Here the question is which of 11 crystals of space group P2_1/m reaches a density of 4.837 g/cm³ within 0.300 g/cm³, answered by calculating one candidate at a time with PBE in VASP. For each candidate, the known mean atomic mass is given in the following table.

```
candidate  mean atomic mass (u)
RbHO                         34
Ba                          137
Bi                          209
MgS                          28
LiBe                          8
ZrO3                         35
SbP                          76
Si2Ge                        43
PtMoGe4                      97
Al3BiO3                      48
Sb                          122
```

For crystals of space group P2_1/m, earlier results indicate that the density is mostly higher where the mean atomic mass is higher. This relation was used to choose candidates.

Calculation starts with LiBe, which gives 1.079 g/cm³. Since the value is below the target, the next choice is PtMoGe4, whose mean atomic mass is higher at 97 u. The result is 9.438 g/cm³. The linear estimate based on the last two results is a mean atomic mass of about 48 u. Of the candidates not yet calculated, Al3BiO3 (48 u) lies nearest and yields 4.476 g/cm³. Below target. Next is SbP, chosen for its higher mean atomic mass (76 u), with the result 4.807 g/cm³. This crystal is therefore the one sought, and the search ends here.